## Biaxial strain in its plane as a handle on the mean nearest-neighbour distance of Hf2Se3S (single layer)

Let's find, for Hf2Se3S (single layer), the biaxial strain in its plane at which the mean nearest-neighbour distance is 2.6540 Å, allowing 0.0020 Å either way. The calculations are done with PBE in the unnamed code. Our options for the calculation are 0, +1.5, +3 and +6 %. Any answer has to be one of these.

Starting with +1.5 %, the result is 2.6421 Å. Here is the reasoning. The value is too low, and stretching a crystal usually moves its atoms apart. Following that, we pick +6 % and get 2.6792 Å. If the change were linear, the target would be at about +2.9 %. Nearest to that is +3 %, and the run there gives 2.6543 Å. So we are within the tolerance of the target and can stop here.

Below is every run from the steps above, kept in the order they happened.

| strain (%) | mean nearest-neighbour distance (Å) |
|---|---|
| 1.5 | 2.6421 |
| 6 | 2.6792 |
| 3 | 2.6543 |